For Zn3Cd2Te4Se (R3m), we search for the pressure that gives a volume per atom of 28.823 Å³, with a tolerance of 0.060 Å³. The calculations use r2SCAN in VASP 6.6.1. You can pick from 0, 0.5, 1, 1.5 and 2 GPa, and no other settings are possible for the runs.

We start at 1 GPa and get 29.320 Å³. A value that is too high has to be corrected, and because pressure lowers the volume per atom, the correction means going to 1.5 GPa. That run gives 29.047 Å³. A straight line through the last two runs reaches the target at about 1.91 GPa. The nearest setting available is 2 GPa, which gives 28.795 Å³. This is within the tolerance of the target, so the search stops here.